The task is to find the biaxial strain in the (0001) plane at which AlGaO3 (R32) has a minimum direct gap of 4.06 eV, within 0.02 eV. The runs use LDA in GPAW. At settings other than 0, +0.5, +1 and +1.5 %, no runs are possible.

Run one is made at 0 % and gives 4.28 eV. At the outermost setting the value was already too high. The remaining settings therefore all lie on one side, and +0.5 % comes next, giving 4.19 eV. Next comes +1 %, the available setting nearest to +1.22 %, where a straight line through the last two runs reaches the target. It gives 4.05 eV. Since this lies within the tolerance of the target value, no further runs are needed.